Here the aim is to find, among 17 films that contain zinc, one with a surface energy of 0.42 J/m², within 0.07 J/m². The calculations use PBEsol in the unnamed code and cover one candidate at a time.

For each candidate, the mean nearest-neighbour distance is already known from earlier calculations. The following table gives these values.

| candidate | crystal structure | film | mean nearest-neighbour distance (Å) |
|---|---|---|---|
| Mg2Zn2CdS5(11-20) | R3m | 5.9 Å | 2.327 |
| Zn2CdHg2Te5(010) | Imm2 | 6.7 Å | 2.687 |
| ZnAl3C3(11-20) | R3m | 5.1 Å | 1.892 |
| MgZnO2(010) | C2/m | 6.0 Å | 1.990 |
| ZnP2(010) | Pna2_1 | 7.6 Å | 2.234 |
| Zn4SeS3(11-20) | P3m1 | 9.6 Å | 2.293 |
| ZnHgTeSe(11-20) | P3m1 | 4.3 Å | 2.481 |
| Mg2Zn3TeSe4(11-20) | R3m | 8.2 Å | 2.459 |
| ZnHgSeS(11-20) | P3m1 | 8.1 Å | 2.391 |
| ZnSiO3(11-20) | R-3 | 7.1 Å | 1.760 |
| ZnTe(110) | zinc blende | 8.6 Å | 2.583 |
| Zn2CdHg3Se3S3(10-10) | P31m | 6.2 Å | 2.382 |
| Zn2Cd2SeS3(11-20) | R3m | 4.0 Å | 2.336 |
| Zn2Al7(10-10) | P-31m | 4.2 Å | 2.778 |
| Zn2Cd2TeS3(11-20) | P3m1 | 6.1 Å | 2.376 |
| CaZnO2(11-20) | R-3m | 6.4 Å | 2.078 |
| LaZnPO(101) | P4/nmm | 10.9 Å | 2.336 |

Among films that contain zinc, the mean nearest-neighbour distance and the surface energy mostly move in opposite directions. So a larger mean nearest-neighbour distance points to a lower surface energy. This guides the next choice. ZnHgSeS(11-20) is the first candidate. Its surface energy is 0.20 J/m². This falls short of the target. The next crystal, Zn4SeS3(11-20), has a smaller mean nearest-neighbour distance of 2.293 Å. Its result is 0.43 J/m². This crystal fits. Two runs were made in all.